For Al5NiCuPt2 (P3m1), we seek the pressure that yields a density of 7.428 g/cm³ to within 0.020 g/cm³, by means of PET-MAD-S 1.6 calculations in UPET. The settings considered here are limited to 0, 1.5, 3 and 4.5 GPa.

A first run is performed at 0 GPa and gives 7.290 g/cm³.

The present value is too low. Because pressure raises the density, the appropriate next setting is 3 GPa, and this yields 7.465 g/cm³.

Since the target falls between the values obtained at 0 GPa and 3 GPa, an intermediate setting, 1.5 GPa, is chosen next. It gives 7.380 g/cm³.

Neither of the neighbouring settings 1.5 GPa and 3 GPa reproduces 7.428 g/cm³ within the tolerance, although their results lie on either side of it. The closest value, 7.465 g/cm³, is that of 3 GPa. A linear estimate between the two places the target at about 2.3 GPa.